Out of 10 crystals that contain gallium, we want the one with a bulk modulus of 187.69 GPa, give or take 3.00 GPa. Each candidate gets its own PET-OMat-S run in UPET 0.3.1.

First, the formation energy of each candidate. These come from earlier calculations.

```json
[
  {"candidate": "Al2GaInSb4 (P-4m2)", "formation energy (eV/atom)": -0.127},
  {"candidate": "AlGa5As2N4 (Cm)", "formation energy (eV/atom)": -0.331},
  {"candidate": "GaIn2Sb2P (Imm2)", "formation energy (eV/atom)": -0.127},
  {"candidate": "GaTlAsP (Pmm2)", "formation energy (eV/atom)": -0.069},
  {"candidate": "Ga5P4N (Imm2)", "formation energy (eV/atom)": -0.343},
  {"candidate": "AlGaAg (R-3m)", "formation energy (eV/atom)": 0.012},
  {"candidate": "Al2GaIn5Sb2P6 (Fmm2)", "formation energy (eV/atom)": -0.259},
  {"candidate": "Ga3In4As7 (R3m)", "formation energy (eV/atom)": -0.250},
  {"candidate": "AlGa2P3 (P3m1)", "formation energy (eV/atom)": -0.491},
  {"candidate": "Sc4Ga3N7 (C2/m)", "formation energy (eV/atom)": -1.119}
]
```

In crystals that contain gallium, earlier results link the two the other way round. A higher formation energy mostly means a lower bulk modulus. We let that steer the choice.

The first run is AlGa2P3, and it gives 77.37 GPa. The value is too low, so we move to a lower formation energy. We take Sc4Ga3N7 (-1.119 eV/atom) and get 186.44 GPa. Good. This is the crystal we wanted.